This entry records a search for the share of Ti replaced by V that brings the mean nearest-neighbour distance of TiN (rock salt) to 2.08 Å, with a tolerance of 0.01 Å. Each run uses SCAN in VASP 6.6.1. Results can only be obtained for 0, 25, 50, 75 and 100 %.

A first run at 75 % yields 2.06 Å. The value is below the target. One run alone does not indicate the direction, so a second is made at 25 %, giving 2.11 Å. A straight line through the last two runs reaches the target at about 55 %. The nearest available setting is 50 %, which gives 2.08 Å. This lies within the tolerance, so the search ends here.